Search over biaxial strain in the (001) plane for NbTe2 (C2/m): the mean nearest-neighbour distance should come to 2.7373 Å within 0.0005 Å. Calculations: r2SCAN+D3(BJ), VASP 6.6.1. Calculations can be done at -0.8, 0, +0.8 and +1.6 % only.

Run 1 at 0 % yields 2.7408 Å.

Current value: too high. It is known that stretching a crystal usually moves its atoms apart. This points to -0.8 % as the next setting, and it gives 2.7370 Å.

This is within the tolerance, so the search ends.

An interpolation between runs gives about -0.737 % for exactly 2.7373 Å.